**Searching films with (10-10) faces for a chosen surface energy**

Among 12 films with (10-10) faces, we look for one with a surface energy of 1.72 J/m², to within 0.07 J/m². Each candidate is calculated in turn with PET-OMat-S, using UPET. From earlier calculations we already know the mean nearest-neighbour distance of every candidate. They are collected here.

```
candidate	crystal structure	film	mean nearest-neighbour distance (Å)
MnTe(10-10)	NiAs type	3.7 Å	2.817
AlSb(10-10)	wurtzite	15.2 Å	2.672
NiPd(10-10)	R-3m	4.6 Å	2.458
Co2PtSi6(10-10)	P-3m1	13.2 Å	2.308
Al3Ni2(10-10)	P-3m1	7.0 Å	2.388
Mn2P(10-10)	P-62m	15.6 Å	2.317
GeSn(10-10)	NiAs type	14.2 Å	2.897
Zr2HfN3(10-10)	P-3m1	5.5 Å	2.094
ScMn2(10-10)	P6_3/mmc	12.6 Å	2.502
Cu5W(10-10)	P6_322	7.8 Å	2.494
InN(10-10)	wurtzite	12.4 Å	2.136
LiNbS2(10-10)	P6_3/mmc	14.4 Å	2.486
```

Earlier results for films with (10-10) faces show that those with a larger mean nearest-neighbour distance mostly have a lower surface energy, and this guides the choice.

For MnTe(10-10), the first candidate, the surface energy is 0.44 J/m².

Too low. The next candidate, Al3Ni2(10-10), has a smaller mean nearest-neighbour distance of 2.388 Å and gives 2.17 J/m².

The straight line through the two most recent results meets the target at a mean nearest-neighbour distance near 2.500 Å. So ScMn2(10-10) is next, at 2.502 Å, and it gives 1.76 J/m².

So this is the crystal in question, and no further candidates need to be checked.